### Searching crystals of space group P6_3/mmc for a wanted longitudinal speed of sound

We're looking through 12 crystals of space group P6_3/mmc for a longitudinal speed of sound of 6.847 km/s, with a tolerance of 0.070 km/s. The longitudinal speed of sound of each candidate is calculated with PET-MAD-S 1.6 in UPET 0.3.1 as we go.

From earlier calculations we already know the volume per atom of each candidate:

| candidate | volume per atom (Å³) |
|---|---|
| AlW3C2 | 12.36 |
| HfNbN2 | 11.18 |
| BaIn2P2 | 28.09 |
| TaC | 12.99 |
| TiNb2AlC2 | 13.03 |
| GaInO3 | 11.49 |
| WMo2N3 | 9.99 |
| HfTiSi | 16.68 |
| Hf4SiC3 | 14.04 |
| ScInO3 | 12.78 |
| GaInS3 | 21.17 |
| LiBeAs | 15.76 |

Going by earlier results for crystals of space group P6_3/mmc, those whose volume per atom is larger mostly have a longitudinal speed of sound that is lower. That steers the next pick. We start with AlW3C2, whose longitudinal speed of sound comes out as 5.488 km/s. Below the target. Next is WMo2N3, whose volume per atom is smaller at 9.99 Å³, giving 6.847 km/s. So this is the crystal we were looking for.